## Finding the pressure that gives GaSe (P6_3/mmc) a chosen shortest interatomic distance

The goal here is to find the pressure at which GaSe (P6_3/mmc) has a shortest interatomic distance of 2.306 Å, within 0.010 Å. We answer this with PBE+D3(BJ), using the unnamed code. Calculations are available at -1, 0, 1.8, 4.2, 9, 18, 30 and 45 GPa and at no other settings.

As a starting point, we take 1.8 GPa. The result is 2.424 Å.

To correct a value that is too high, we use the fact that pressure usually brings the atoms closer together. This leads to 30 GPa, and the run gives 2.245 Å.

If we draw a straight line through the last two results, it meets the target at roughly 20.4 GPa. We use the closest setting, 18 GPa, and obtain 2.303 Å.

With this result close enough to 2.306 Å, the search ends after three runs.